## Searching crystals that contain zirconium for a target volume per atom

Among 11 crystals that contain zirconium, we seek one with a volume per atom of 19.0 Å³, allowing a deviation of 0.3 Å³. Each candidate is calculated separately with PBEsol, using VASP 6.6.1. For every candidate, the mean atomic mass is known in advance and is listed in the following table.

```
candidate,structure,mean atomic mass (u)
Zr3TiO8,C222,37.5
CaZrNi2Sb2,R3m,82.0
Zr4Sb4C,I4/mmm,96.0
ZrS2,P2_1/c,51.8
Sr2ZrHfO6,C2/m,54.1
ZrSnPb2O6,Fm-3m,72.0
ZrMnNi2,Amm2,65.9
ZrTiGe,I4/mmm,70.6
ZrSiGeN4,Pm,35.4
Zr2AlIn2CdNi4,Amm2,78.6
ZrSiGeSnO8,I-4,36.6
```

In earlier results for crystals that contain zirconium, a larger volume per atom mostly appears together with a higher mean atomic mass, and the search used this relation to decide which candidates to calculate.

For Zr4Sb4C, the first crystal tried, the result is 29.9 Å³.

The result is too high. A crystal with a lower mean atomic mass is chosen next, namely Sr2ZrHfO6, with 54.1 u, and the calculation gives 13.6 Å³.

According to a linear estimate based on the last two results, a mean atomic mass of about 68.0 u should meet the target. Of the remaining candidates, ZrMnNi2 lies closest at 65.9 u, and the calculation returns 14.1 Å³.

Being below the target, this calls for a higher mean atomic mass. The next candidate is therefore CaZrNi2Sb2, whose mean atomic mass of 82.0 u leads to 19.7 Å³.

A linear estimate from the last two results suggests a mean atomic mass of about 80.0 u. Among the crystals not yet calculated, Zr2AlIn2CdNi4 is the closest, at 78.6 u, and its result is 16.2 Å³.

For this search, the expected mean atomic mass lay between 78.6 u and 82.0 u, as indicated by the results so far and by the rule used to choose candidates. Since no untried candidate has a mean atomic mass in that window, the search was ended there. The closest value came from CaZrNi2Sb2, at 19.7 Å³.